**How to find the biaxial strain in the (0001) plane that gives AlGa2InSb4 (R3m) a wanted density**

Using r2SCAN in VASP 6.6.1, we calculate the density of AlGa2InSb4 (R3m) at several settings of the biaxial strain in the (0001) plane, looking for the one that gives 5.09 g/cm³ within 0.02 g/cm³. Runs are available at -3, -1.5, 0, +1.5 and +3 % and at no other settings.

A first calculation at 0 % yields 5.22 g/cm³. The result is too high, and stretching a crystal usually lowers its density. Following that, we choose +1.5 % for the next run and obtain 5.10 g/cm³. This is within the tolerance of the target, so the search ends here after two runs.